### On locating a prescribed minimum direct gap among crystals of two elements

A minimum direct gap of 3.152 eV, within 0.200 eV, is to be found among 12 crystals of two elements. Calculations with GLLB-SC in GPAW 26.7.0 are carried out for one candidate at a time. The structures used here had previously been relaxed with HSE06+D3.

Values of the mean atomic mass, known beforehand for every candidate, are collected in the following table.

<table>
<tr><th>candidate</th><th>structure</th><th>mean atomic mass (u)</th></tr>
<tr><td>CO2</td><td>rutile</td><td>15</td></tr>
<tr><td>MoSe2</td><td>R3m</td><td>85</td></tr>
<tr><td>PtS2</td><td>CdI2 type</td><td>86</td></tr>
<tr><td>SnO</td><td>Cmce</td><td>67</td></tr>
<tr><td>CS2</td><td>rutile</td><td>25</td></tr>
<tr><td>SiS2</td><td>CdI2 type</td><td>31</td></tr>
<tr><td>InSe</td><td>R3m</td><td>97</td></tr>
<tr><td>HgCl2</td><td>Pnma</td><td>90</td></tr>
<tr><td>GaSe</td><td>R3m</td><td>74</td></tr>
<tr><td>SO2</td><td>Aea2</td><td>21</td></tr>
<tr><td>SiS2</td><td>P2_1/c</td><td>31</td></tr>
<tr><td>AsCl3</td><td>R-3</td><td>45</td></tr>
</table>

In earlier results for crystals of two elements, the minimum direct gap mostly falls as the mean atomic mass rises, a higher mean atomic mass going with a smaller minimum direct gap. This trend guides the selection.

1. A value of 6.127 eV results for AsCl3, the first candidate.
2. Since the value exceeds the target, a candidate with a higher mean atomic mass is chosen, namely GaSe (74 u). The calculation yields 1.836 eV.
3. From a straight line through the two most recent results, a mean atomic mass of about 65 u is expected to meet the target. The next candidate is SnO, whose mean atomic mass of 67 u comes closest, and the result is 2.973 eV.

With this, the crystal that was sought has been found.